# Finding the right formation energy among crystals with the Heusler structure that contain mercury

Which of 8 crystals with the Heusler structure that contain mercury had a formation energy of 0.1209 eV/atom, within 0.0300 eV/atom? The formation energy was calculated for one candidate at a time with PBEsol in VASP 6.6.1. Previous calculations supplied the starting point, namely the volume per atom of each candidate, listed here.

```
candidate,volume per atom (Å³)
MnNi2Hg,13.320
LaZnHg2,23.159
Ta2HgMo,17.485
LaAlHg2,23.585
Ca2HgSb,26.933
Cs2HgS,35.453
Ac2ZnHg,29.928
MgZn2Hg,17.543
```

Earlier results for crystals with the Heusler structure that contain mercury showed that those with a larger volume per atom mostly had a lower formation energy, and this guided the choice.

The search began with Cs2HgS, which gave -0.7117 eV/atom. The value was too low, pointing to a smaller volume per atom. The next candidate, MgZn2Hg with 17.543 Å³, gave 0.0154 eV/atom. The last two points, on a straight line, placed the target at a volume per atom of about 14.944 Å³. Among those left, MnNi2Hg with 13.320 Å³ came closest. Its result was 0.1071 eV/atom. With that result, the search had found its crystal after three runs.